The question is which of 11 crystals that contain molybdenum has a formation energy of −0.0855 eV/atom within 0.0200 eV/atom. To answer it, we calculate the formation energy with PBEsol in GPAW 26.7.0, taking the candidates one by one.

From earlier calculations we already know the volume per atom of each candidate, as listed in the following table.

```
candidate           volume per atom (Å³)
TaW6Mo (P2/m)                     15.844
AgMo3 (Cu3Au type)                15.353
NbMo3 (Cmmm)                      15.781
MoP2 (Pa-3)                       17.305
TiMoSnC (Pmm2)                    17.258
MoSi2 (fluorite)                  16.314
RuMo3Si8 (Cmmm)                   14.975
TaRuWMo (F-43m)                   15.436
WMo (P4/nmm)                      15.507
NbVMo2 (P2/m)                     15.221
MoB2 (R-3m)                        9.003
```

Since earlier results for crystals that contain molybdenum mostly pair a larger volume per atom with a higher formation energy, we can use the volume per atom to steer the search among these candidates.

Our first choice is AgMo3, for which we obtain 0.3695 eV/atom.

This is too high, so a crystal with a smaller volume per atom is chosen next: RuMo3Si8, with a volume per atom of 14.975 Å³. It gives −0.2366 eV/atom.

To raise the result, a candidate with a larger volume per atom is selected: NbVMo2 (15.221 Å³), giving −0.0728 eV/atom.

With this result inside the tolerance, we have found the crystal we were looking for.